A crystal is sought among 8 films that contain nitrogen whose minimum direct gap lies within 0.1 eV of 1.3 eV. The candidates are calculated in turn with PBEsol, run in GPAW. The table below gives the mean nearest-neighbour distance of every candidate, taken from earlier calculations.

```
candidate          crystal structure                   film  mean nearest-neighbour distance (Å)
BN(110)                  zinc blende                  5.1 Å                               1.4821
ScAlN2(010)                     C2/m                  4.5 Å                               1.9892
In2PN(100)                         –  8 Å, P at the surface                               2.2112
Sc2Al3InN6(10-10)               P31m                  4.9 Å                               1.9023
CdGeN2(11-20)                   P3m1                  6.6 Å                               1.9082
MgGeN2(11-20)                   R-3m                  7.4 Å                               1.9997
GeSnN2(010)                     Ima2                  7.7 Å                               1.9136
AlBN2(11-20)                     R3m                  5.7 Å                               1.5505
```

For films that contain nitrogen, earlier results suggest that a larger mean nearest-neighbour distance usually comes with a smaller minimum direct gap, so the choice follows that trend.

For CdGeN2(11-20), chosen first, the result is 0.3 eV. The last value is too low. Choosing a smaller mean nearest-neighbour distance leads to AlBN2(11-20), with a mean nearest-neighbour distance of 1.5505 Å, which gives 2.8 eV. The value is too high. Moving to a larger mean nearest-neighbour distance, we calculate Sc2Al3InN6(10-10), whose mean nearest-neighbour distance is 1.9023 Å, and obtain 1.6 eV. After three runs, the search stops. The guiding rule, applied to the results so far, calls for a mean nearest-neighbour distance between 1.9023 Å and 1.9082 Å, and no candidate that remains untried has a mean nearest-neighbour distance in that interval. The nearest value was found for Sc2Al3InN6(10-10): 1.6 eV.